Our aim is to tune the strain along [001] under uniaxial stress until the density of RuGe (CsCl type) equals 10.885 g/cm³ within 0.010 g/cm³, with every step computed using LDA in GPAW. A run is possible at each of -2.4, -1.2, 0, +1.2 and +2.4 %, and these are the only settings we can use.

We begin at 0 %, where the calculation yields 10.927 g/cm³. The result up to this point is too high. It is known that stretching a crystal usually lowers its density, so the setting has to be shifted accordingly, and with +2.4 % the calculation gives 10.790 g/cm³. A linear estimate from the last two runs places the target at roughly +0.7 %, so the next run is at the nearest available setting, +1.2 %. It gives 10.859 g/cm³. In the end, no setting qualifies. The target of 10.885 g/cm³ falls between the results for the adjacent settings 0 % and +1.2 %, and both lie outside the tolerance. The closest result belongs to +1.2 %, namely 10.859 g/cm³, and linear interpolation between the two indicates that the target would be met at about +0.7 %.